The task was to set the share of Ga replaced by In so that AlGa4As4P (Imm2) had a volume per atom of 23.14 Å³, within 0.20 Å³. Calculations with PBEsol in VASP answered it. The answer had to come from runs at 0, 25, 50, 75 and 100 %. Those were the only settings allowed.

At 75 %, the first run gave 25.33 Å³. The value lay above the target. One run could not tell us which way to move. At 25 %, we got 23.19 Å³. That met the tolerance. The search was over after two runs.